Share of In replaced by Al as a control on the lattice parameter a of In4As3P (Pm)

The task was to find the share of In replaced by Al that brought the lattice parameter a of In4As3P (Pm) to 6.98 Å, within 0.03 Å. Calculations were done with MACE-MPA-0 in MACE 0.3.16. The available runs covered 0, 25, 50, 75 and 100 % and no other settings.

The search began at 0 %, with a result of 7.11 Å. Because the first run, at an extreme setting, already gave a value that was too high, the search could only move in one direction. 50 % came next and gave 6.85 Å. A straight line through the last two runs reached the target at about 25 %. The nearest available setting was 25 %, which gave 6.97 Å. That result lay close enough to the target of 6.98 Å, so no further runs were made.